Control of strain normal to the plane in Al4NiCu2Pt (Pmmm) by biaxial strain in the (001) plane

The aim is to find the biaxial strain in the (001) plane at which Al4NiCu2Pt (Pmmm) has a strain normal to the plane of 1.41 %, within 0.30 %. The strain normal to the plane is calculated with r2SCAN in VASP. The available settings are limited to -2, -1, +1 and +2 %.

A first calculation at −2 % gives 3.53 %. The value so far is too high. Since a crystal that is stretched in a plane usually gets thinner across it, the next setting is +1 %, which gives −1.41 %. A straight line through the last two runs reaches the target at about −0.7 %. The nearest available setting is −1 %, which gives 1.51 %. This meets the target of 1.41 % within the tolerance, and no further runs are needed.

The table below lists all runs described above, in the order in which they were performed.

| strain (%) | normal strain (%) |
|---|---|
| −2 | 3.53 |
| 1 | −1.41 |
| −1 | 1.51 |